Our aim was to identify, among 11 single layers, a crystal with an electron affinity of 4.84 eV to within 0.08 eV. Each candidate's electron affinity was calculated in turn with r2SCAN in VASP. All calculations start from structures that had previously been relaxed with PBEsol.

Previous calculations provide the band gap for all candidates, which are summarised in the table that follows.

| candidate | band gap (eV) |
|---|---|
| BiSbCl6 | 3.18 |
| InSb2Se4Br | 1.49 |
| Zr2Hf4Se11S | 0.79 |
| GeSiO3 | 4.83 |
| Na2ReI3Br3 | 1.69 |
| BiSbS3 | 1.00 |
| In4Se5S | 0.72 |
| ZrSnS4 | 0.61 |
| Al3BP4 | 1.80 |
| NbSeSI2 | 1.61 |
| Bi4Sb2Se9 | 0.93 |

Since earlier work on single layers found that a larger band gap usually accompanies a smaller electron affinity, the candidates were chosen with this in mind.

1. For GeSiO3, the first candidate, the electron affinity turned out to be 1.42 eV.
2. As that fell short of the target, InSb2Se4Br followed, a crystal with a smaller band gap (1.49 eV), and it gave 4.31 eV.
3. From a linear estimate based on the last two results we expected the target near a band gap of 0.88 eV, so we took Bi4Sb2Se9, the closest remaining candidate at 0.93 eV, and obtained 4.85 eV.

That matches the target of 4.84 eV, and the search was complete.